The goal is to find which of 16 films that contain lead has a surface energy of 0.17 J/m², within 0.02 J/m². The surface energy is calculated with MACE-MPA-0 in MACE 0.3.16, one candidate at a time.

Earlier calculations provide the mean nearest-neighbour distance of all candidates. These values are listed below.

| candidate | crystal structure | film | mean nearest-neighbour distance (Å) |
|---|---|---|---|
| CrPbO4(010) | Cmmm | 6.7 Å | 2.0016 |
| Mg3SnPb2Se6(010) | C2/m | 12.4 Å | 2.7230 |
| Pb3TeSe2(100) | Immm | 8.9 Å | 2.9156 |
| CdPbTe2(11-20) | R-3m | 4.4 Å | 2.9203 |
| SiGePbC(11-20) | P3m1 | 3.8 Å | 2.0518 |
| Pb3Te2S(100) | I4/mmm | 8.9 Å | 2.9609 |
| Pb6Se5S(010) | C2/m | 19.7 Å | 2.9723 |
| SnPb2SeS2(11-20) | P3m1 | 8.5 Å | 2.7327 |
| GePb(110) | zinc blende | 6.8 Å | 2.7773 |
| Sn2Pb3Se4S(11-20) | R3m | 8.5 Å | 2.7940 |
| ZnPdRuPb(110) | P4mm | 4.6 Å | 2.6284 |
| CaPbB4C4(100) | I422 | 10.8 Å | 1.7486 |
| Cd4PbS5(010) | C2/m | 3.9 Å | 2.5298 |
| Pb2SeS(110) | P4/mmm | 6.1 Å | 2.7590 |
| RbPb2AsBr2(11-20) | P-6m2 | 6.4 Å | 3.1395 |
| TlPbI3(110) | Cmcm | 17.5 Å | 3.2218 |

Among films that contain lead, a larger mean nearest-neighbour distance mostly goes with a lower surface energy. This is known from earlier results. It helps us choose the next candidate.

The first candidate is CdPbTe2(11-20). Its surface energy comes out as 0.07 J/m². The result falls short of the target. The next crystal needs a smaller mean nearest-neighbour distance. Sn2Pb3Se4S(11-20) fits this with 2.7940 Å. Its result is 0.17 J/m². The result lies within the tolerance. This crystal is the answer, found after two runs.